Our task is to find, among 15 crystals that contain silicon, a crystal whose longitudinal speed of sound is 7.948 km/s, within 0.100 km/s. Each candidate is calculated in turn with MACE-MPA-0, using MACE.

Below is the volume per atom of each candidate, taken from earlier calculations.

```json
[
  {"candidate": "Pt4Si3Ge (Pm)", "volume per atom (Å³)": 15.569},
  {"candidate": "TaW3Si8 (I4/mmm)", "volume per atom (Å³)": 13.667},
  {"candidate": "Hf3Co3Si2Ge (P-6)", "volume per atom (Å³)": 14.787},
  {"candidate": "Sc2TiSiO7 (Cm)", "volume per atom (Å³)": 12.655},
  {"candidate": "TiSi2GeN4O2 (P1)", "volume per atom (Å³)": 13.492},
  {"candidate": "Ti2TaSi4Ge2 (C222)", "volume per atom (Å³)": 14.716},
  {"candidate": "PtIrSiGe (Pmn2_1)", "volume per atom (Å³)": 15.542},
  {"candidate": "Ni3RuSi8 (R-3m)", "volume per atom (Å³)": 13.877},
  {"candidate": "MnCoOsSi (F-43m)", "volume per atom (Å³)": 12.230},
  {"candidate": "Hf2TaNiSi4 (Pm)", "volume per atom (Å³)": 15.381},
  {"candidate": "Nb3Si4Ge2C5 (Cm)", "volume per atom (Å³)": 12.683},
  {"candidate": "Zr2TiMoSi4 (Pm)", "volume per atom (Å³)": 16.058},
  {"candidate": "PtSi5SnC5 (P3m1)", "volume per atom (Å³)": 12.555},
  {"candidate": "Pt6Si3Ge (C2/m)", "volume per atom (Å³)": 15.585},
  {"candidate": "HfSi2GeO8 (Pm)", "volume per atom (Å³)": 9.511}
]
```

We let earlier results for crystals that contain silicon guide the choice. In those, a larger volume per atom mostly came with a lower longitudinal speed of sound.

First we calculate PtIrSiGe and find 4.718 km/s.

This is too low, so we turn to a crystal with a smaller volume per atom: MnCoOsSi, whose volume per atom is 12.230 Å³. It gives 5.572 km/s.

Too low, then, and so the next candidate should have a smaller volume per atom. We take HfSi2GeO8 (9.511 Å³) and find 8.280 km/s.

After three runs, the search ends without a match. Taken together, the results so far and the rule that guided the search place the wanted crystal at a volume per atom between 9.511 Å³ and 12.230 Å³, yet none of the untried candidates falls in that range. The closest result was that of HfSi2GeO8, at 8.280 km/s.